Ionisation energy of ZnCdSe2 (Cm) as a function of thickness of a film with (010) faces

We determine, with PBEsol calculations in GPAW 26.7.0, the thickness of a film with (010) faces that brings the ionisation energy of ZnCdSe2 (Cm) to 5.82 eV within 0.01 eV. The available settings are limited to 4.1, 6.2, 8.3 and 10.3 Å.

At 10.3 Å, the first run yields 5.72 eV.

Settings on only one side remain after the first run, at an extreme setting, returned a value that is too low. Running 6.2 Å next gives 5.82 eV. With this result inside the tolerance, the search is complete after two runs.